**Pressure required for a specified mean nearest-neighbour distance in SnSe2 (CdI2 type)**

The task is to determine the pressure that brings the mean nearest-neighbour distance of SnSe2 (CdI2 type) to 2.6814 Å within 0.0009 Å. All runs use LDA in GPAW 26.7.0. Runs are available only at the following settings: 0, 1, 2 and 4 GPa.

At 2 GPa, the first result is 2.6871 Å.

Pressure usually brings the atoms closer together. With the value too high, this points to 4 GPa as the next setting. Result: 2.6809 Å.

This meets the target. Final setting: 4 GPa. Final value: 2.6809 Å. Runs used: two runs.

Interpolated between runs, the value would be exactly 2.6814 Å at roughly 3.84 GPa.